Which of these 14 crystals that contain copper has a formation energy of -0.443 eV/atom, within 0.040 eV/atom? Each candidate is calculated in turn, with rev-vdW-DF2 in VASP.

The table lists the mean nearest-neighbour distance of each candidate. The values come from earlier calculations.

```
candidate,mean nearest-neighbour distance (Å)
CuMoP2S6 (C2),2.1309
In2CuS4 (P6_3mc),2.4220
GaCuTeSe (I4mm),2.5506
MgCuS2 (P4mm),2.3852
AlCuSe2 (Amm2),2.4997
Cu2SnPbS5 (P3m1),2.5353
MgCu3S4 (P4mm),2.3490
CdCuSn2O4 (P4mm),2.1387
InCu2Au (P4/mmm),2.7499
CuGeSeS (Pm),2.3924
CuGeO2 (Cmc2_1),1.9345
VCuP2Se6 (C2),2.3069
CuSn2SbCl8 (P4mm),2.5953
InCuBi (I4mm),2.9062
```

Earlier data on crystals that contain copper help here. Those with a larger mean nearest-neighbour distance tend to have a higher formation energy. So the mean nearest-neighbour distance points to the next candidate.

Start with Cu2SnPbS5. Result: -0.292 eV/atom. The result is above the target. So the next pick is In2CuS4, with a smaller mean nearest-neighbour distance of 2.4220 Å. It gives -0.465 eV/atom. The result is within the tolerance. The search ends with this crystal.